### Looking through crystals that contain aluminium for a target effective hole mass

Here is how I searched the 12 crystals that contain aluminium for one with an effective hole mass of 0.936 mₑ, to within 0.060 mₑ. Each effective hole mass was calculated separately with r2SCAN+D4 in VASP. The geometries come from an earlier relaxation with PBEsol, not from these calculations.

For each candidate, the minimum direct gap is known from earlier calculations. Here they are:

<table>
<tr><th>candidate</th><th>minimum direct gap (eV)</th></tr>
<tr><td>AlGa2N3 (Imm2)</td><td>2.95</td></tr>
<tr><td>Al2Ga2AsP3 (Pm)</td><td>1.74</td></tr>
<tr><td>Al2GaInSb4 (Pmm2)</td><td>0.96</td></tr>
<tr><td>AlB4N5 (R3m)</td><td>4.48</td></tr>
<tr><td>AlInO3 (R-3c)</td><td>2.78</td></tr>
<tr><td>Al4AsP3 (R3m)</td><td>2.57</td></tr>
<tr><td>AlB2N3 (Imm2)</td><td>3.84</td></tr>
<tr><td>GaAlN2 (R3m)</td><td>3.19</td></tr>
<tr><td>InAlN2 (R3m)</td><td>1.27</td></tr>
<tr><td>AlGaIn2O6 (R3)</td><td>3.04</td></tr>
<tr><td>Al2In3P5 (I-4m2)</td><td>1.67</td></tr>
<tr><td>AlGa2BN4 (P-42m)</td><td>3.37</td></tr>
</table>

Since earlier results for crystals that contain aluminium show that a larger minimum direct gap mostly comes with a larger effective hole mass, I let this guide the choice.

For AlGa2N3, the first one I calculated, the result was 0.496 mₑ. To bring the value up, the next candidate needed a larger minimum direct gap, so I took GaAlN2 (3.19 eV), which gave 0.526 mₑ. Since the result was below the target, I moved to AlB2N3, with a larger minimum direct gap of 3.84 eV, and got 0.736 mₑ. From a straight line through the last two results I estimated a minimum direct gap of about 4.46 eV, and AlB4N5, at 4.48 eV, was the closest one still untried. Its result was 0.957 mₑ. This is therefore the crystal the search was meant to find, reached after four runs.